The elastic constant C44 of crystals of the Cu3Au type that contain platinum and the search for a target value

Goal: an elastic constant C44 of 52.37 GPa ± 2.00 GPa among 9 crystals of the Cu3Au type that contain platinum. Candidates are calculated one by one (SevenNet-0, SevenNet).

Mean nearest-neighbour distance for each candidate, from earlier calculations:

```
candidate  mean nearest-neighbour distance (Å)
MnPt3                                    2.782
NiPt3                                    2.741
ThPt3                                    2.999
FePt3                                    2.745
YPt3                                     2.920
ScPt3                                    2.834
InPt3                                    2.866
Fe3Pt                                    2.645
TiPt3                                    2.795
```

For crystals of the Cu3Au type that contain platinum, earlier results link a larger mean nearest-neighbour distance mostly to a lower elastic constant C44. The next candidate is picked accordingly. The first candidate is NiPt3, with an elastic constant C44 of 100.87 GPa. The result is too high. ThPt3, with the larger mean nearest-neighbour distance of 2.999 Å, follows and gives 37.20 GPa. A linear estimate places the target near a mean nearest-neighbour distance of 2.938 Å. Of the remaining candidates, YPt3 (2.920 Å) is closest and yields 51.38 GPa. So this crystal is the one sought.